**CoNiTe2 (P-3m1): adjusting pressure to reach a prescribed volume per atom**

This search seeks the pressure for which CoNiTe2 (P-3m1) has a volume per atom of 17.3 Å³, with a tolerance of 0.1 Å³. Each run is a PBE calculation performed in VASP. Within this study, a crystal can be evaluated at 0, 5, 10 and 20 GPa only.

The first run, at 0 GPa, gives 18.1 Å³. The result up to this point is too high. Given that pressure lowers the volume per atom, the setting 5 GPa is examined next. It gives 17.3 Å³. The result lies within the tolerance, so the search is concluded.